Target: a volume per atom of 15.77 Å³ for Al7Ni (I4/mmm), with a tolerance of 0.04 Å³. We vary the biaxial strain in the (001) plane and calculate each case with PBEsol in the unnamed code. Any run has to use one of 0, +1.2, +2.4 and +3.6 %. Settings in between are not available.

Run one, at +1.2 %: 15.24 Å³.

The value so far is too low. Since stretching a crystal usually gives it more volume, the next setting to try is +2.4 %, and it gives 15.52 Å³.

A straight line through the last two runs reaches the target at about +3.5 %. The nearest available setting is +3.6 %, and it gives 15.76 Å³.

The result matches 15.77 Å³ within the tolerance, which ends the search after three runs.